Target formation energy in crystals that contain zinc: a candidate search

Which of 10 crystals that contain zinc has a formation energy of −1.23 eV/atom, within 0.07 eV/atom? This was determined by calculating the formation energy of one candidate at a time in VASP with PBE+D3.

The known values of mean atomic mass for all candidates are given in the following table.

| candidate | structure | mean atomic mass (u) |
|---|---|---|
| MgZnO2 | Cmmm | 30.42 |
| Zn2SeS | P-4m2 | 60.45 |
| Zn2AgAu | Heusler | 108.90 |
| Mg3ZnS4 | Cmmm | 33.32 |
| Mg3ZnO4 | Cmmm | 25.29 |
| ZnCdO2 | Cmmm | 52.45 |
| Cu2ZnSnS4 | I-4 | 54.93 |
| Mg3ZnSe4 | Cmmm | 56.77 |
| LaZn | CsCl type | 102.14 |
| Zn2PCl | P3m1 | 49.30 |

Earlier results for crystals that contain zinc indicate that those with a higher mean atomic mass mostly have a higher formation energy, and the choice was guided by this.

The search begins with Zn2AgAu. Its formation energy comes out as −0.24 eV/atom.

As the result is above the target, Zn2SeS was chosen next for its lower mean atomic mass (60.45 u). This gives −0.78 eV/atom.

To bring the result down, Zn2PCl was tried, having a lower mean atomic mass of 49.30 u. It gives −0.46 eV/atom.

For Zn2PCl, the result went the wrong way despite its mean atomic mass. Other factors besides mean atomic mass clearly play a part, so further candidates are calculated. As the result is above the target, Mg3ZnO4 was chosen next for its lower mean atomic mass (25.29 u). This gives −2.46 eV/atom.

The linear estimate based on the last two points gives a mean atomic mass of about 40.06 u. Among the candidates not yet calculated, Mg3ZnS4 is closest at 33.32 u. It gives −1.30 eV/atom.

This is therefore the crystal that was being looked for, with the target of −1.23 eV/atom met within tolerance.